The aim was to find the pressure for which the volume per atom of VCuCl2F (P2/m) equals 16.619 Å³ within 0.080 Å³. All runs used r2SCAN in GPAW. Calculations are available only at the following settings: 0, 1.5, 3, 4.5 and 6 GPa.

The first run, at 1.5 GPa, gives 17.429 Å³. Because pressure lowers the volume per atom, a value that is too high indicates on which side the target lies. The next run was therefore made at 4.5 GPa and yielded 16.618 Å³. At 4.5 GPa, the result of 16.618 Å³ lies within the tolerance, and the search ends after two runs.